**YCuO2 (R-3m): share of Y replaced by In needed for a given mean nearest-neighbour distance**

Goal: find the share of Y replaced by In at which the mean nearest-neighbour distance of YCuO2 (R-3m) reaches 1.9196 Å, within 0.0004 Å. Calculated with PBEsol in Quantum ESPRESSO. The available settings are 0, 33.3, 66.7 and 100 %. Nothing in between can be run.

First calculation at 33.3 % gives 1.9161 Å. Under the target. A second setting is needed, 0 %. Result is 1.9194 Å. This meets the target of 1.9196 Å. Done after two runs.